## Ti4CN3 (R-3m) and biaxial strain in the (0001) plane: a step-by-step search for a wanted mean nearest-neighbour distance

Suppose we want the mean nearest-neighbour distance of Ti4CN3 (R-3m) to be 2.0714 Å, within 0.0008 Å. At which biaxial strain in the (0001) plane does this happen? We find out through calculations with GFN1-xTB, run in tblite. Only -0.75, 0, +0.75 and +1.5 % are available as settings for the runs, and any answer must be chosen from among them.

Our first calculation, at 0 %, yields 2.0772 Å. Because the current value is too high, we need to push it the other way. Here a basic physical fact helps: stretching a crystal usually moves its atoms apart. Following it, we choose -0.75 % and obtain 2.0716 Å. The result lies within the tolerance, which means the search is finished. Reaching 2.0714 Å took two runs.